Finding the right biaxial strain in the (11-20) plane for a chosen volume per atom in NbAu2 (P6/mmm)

At which biaxial strain in the (11-20) plane does the volume per atom of NbAu2 (P6/mmm) reach 16.345 Å³, within 0.050 Å³? Calculations with rev-vdW-DF2 in VASP 6.6.1 can answer this. Runs were possible at a fixed set of settings only. These were -4.5, -3, -1.5 and 0 %.

The first run is at 0 %. It gives 17.299 Å³. The current value is too high. Here the physics helps, since stretching a crystal usually gives it more volume. The next setting is therefore -3 %. It gives 16.662 Å³. A linear estimate from the last two results points to about -4.5 %. We run the closest setting, -4.5 %, and get 16.331 Å³. That meets the target of 16.345 Å³, so the search is over.